Target: a lattice parameter b of 9.282 Å ± 0.003 Å for Ta3CN2 (Amm2). Runs with PET-OMat-S in UPET vary the share of Ta replaced by Nb until the target is met. Runs are possible only at 0, 16.7, 50, 83.3 and 100 %.

Starting at 16.7 %, the calculation returns 9.230 Å. The value is too low. To learn which way it moves, we run at 83.3 % as well and obtain 9.272 Å. A straight line through the last two runs reaches the target near 99 %. The nearest available setting is 100 %, which gives 9.281 Å. The value falls within the tolerance. No further run is needed.